# Search among crystals that contain antimony for a chosen effective hole mass

Which of 11 crystals that contain antimony has an effective hole mass of 2.2 mₑ, within 0.1 mₑ? The effective hole mass is calculated for one candidate at a time with WC in FLEUR. Before these calculations, each structure had been relaxed with PBE.

Earlier calculations provide these values of the minimum direct gap:

| candidate | minimum direct gap (eV) |
|---|---|
| K2LiSb (Cmcm) | 0.922 |
| K2AgSb (Cmcm) | 1.338 |
| Pb2SbCl (P3m1) | 0.711 |
| ScSbO4 (Cmmm) | 1.384 |
| Al2SbP (R3m) | 0.308 |
| ZrCoSb (half-Heusler) | 1.732 |
| Li2TaSbO6 (R-3) | 3.261 |
| Pb2SbBr (P3m1) | 0.676 |
| K2CuSb (Cmcm) | 1.245 |
| Sr4Sb2O (I4/mmm) | 1.093 |
| Al4Sb3As (P-43m) | 0.781 |

The choice is guided by earlier results for crystals that contain antimony. In these, a larger minimum direct gap mostly comes with a larger effective hole mass.

The search starts with K2AgSb. The result is 1.3 mₑ.

The value falls short. Moving to a larger minimum direct gap, the next candidate is ZrCoSb (1.732 eV). It gives 1.3 mₑ.

Too low. Li2TaSbO6 is chosen next for its larger minimum direct gap of 3.261 eV. The result is 2.2 mₑ.

This crystal is the one sought. The search ends.